Tuning the minimum direct gap of GaS (single layer) through the strain along the line at right angles to a shortest lattice vector under uniaxial stress

The aim of this part of the work was to locate the strain along the line at right angles to a shortest lattice vector under uniaxial stress for which the minimum direct gap of GaS (single layer) equals 3.89 eV within a tolerance of 0.03 eV. The calculations were carried out with PBE0@PBE in GPAW 26.7.0. The crystal structures used in these calculations had been relaxed beforehand with PBE. Since runs are possible only at 0, +1.5, +3 and +6 %, the answer is restricted to these values.

We began at +6 %, where the calculation yields 3.38 eV. With the first run at the edge of the range giving too low a value, the search could continue in one direction only, and the run at +3 % then gave 3.73 eV.

The straight line defined by the last two results crosses the target at approximately +1.6 %, so the next run was made at +1.5 %, the nearest available setting. It yields 3.90 eV. The result is thus within the tolerance, and the search concluded after three runs in total.